To find the share of S replaced by Se at which LiSbS2 (C2/c) had a volume per atom of 20.6 Å³, within 0.1 Å³, a series of PBEsol calculations was run in VASP. Only the settings 0, 25, 50, 75 and 100 % were available for the runs.

The first run, at 100 %, gave 22.4 Å³. At the outermost setting the value was too high. This left the settings on one side only, and of these 75 % was taken next. It gave 21.9 Å³. A straight line through the last two runs reached the target at about 10 %. The nearest available setting was 0 %, which gave 19.7 Å³. A linear estimate from the last two runs put the target at about 31 %, so the next run was made at the nearest available setting, 25 %. It gave 20.6 Å³. Since this fell within the tolerance, the search stopped after four runs.